## Finding the thickness of a film with (11-20) faces that gives MgCdSeS (P3m1) a target ionisation energy

The ionisation energy of MgCdSeS (P3m1) depends on the thickness of a film with (11-20) faces. Which thickness of a film with (11-20) faces gives 6.266 eV, within 0.008 eV? PBEsol calculations in the unnamed plane-wave code are used to find out. Runs are available only at 4.2, 8.3, 12.5 and 16.7 Å.

The first run is at 4.2 Å. It gives 6.358 eV.

The first run sat at an extreme setting and came out too high. That leaves settings on one side only. 12.5 Å is next. It gives 6.225 eV.

The results at 4.2 Å and 12.5 Å bracket the target. The next run is at 8.3 Å, which lies between. Result: 6.271 eV.

That is close enough to 6.266 eV. Search done after three runs.

Each run from the text above is listed here in the order it was done.

```
thickness (Å)	ionisation energy (eV)
4.2	6.358
12.5	6.225
8.3	6.271
```